## Finding the biaxial strain in the (0001) plane that gives GeSb2Te2Se2 (R-3m) a chosen mean nearest-neighbour distance

We want to know at which biaxial strain in the (0001) plane the mean nearest-neighbour distance of GeSb2Te2Se2 (R-3m) reaches 2.891 Å, within 0.003 Å. We answer this with r2SCAN calculations in VASP. Runs are available at -3, -1.5, 0, +1.5 and +3 % and at no other settings.

The first run, at 0 %, gives 2.907 Å. The value obtained so far is too high. Since stretching a crystal usually moves its atoms apart, the next run uses -3 %, which gives 2.877 Å.

Drawing a straight line through the last two points puts the target near -1.6 %. We run the closest available setting, -1.5 %, and obtain 2.891 Å. The result is close enough to the target of 2.891 Å, and no further runs are needed.